This workflow looks for the biaxial strain in the (001) plane that brings the mean nearest-neighbour distance of CsPbF3 (cubic perovskite) to 2.657 Å, with a tolerance of 0.003 Å. The calculations use MACE-MPA-0 in MACE. Calculations are possible at -2, -1, 0, +1 and +2 %. Settings in between these values are not covered.

At +2 %, the first calculation gives 2.673 Å. So far the value is too high. It is known that stretching a crystal usually moves its atoms apart, and this points to +1 % as the next setting. The run there returns 2.665 Å. A straight line through the last two runs reaches the target at about 0.0 %. The nearest available setting is 0 %, which gives 2.658 Å. This value matches 2.657 Å within the tolerance, which ends the search.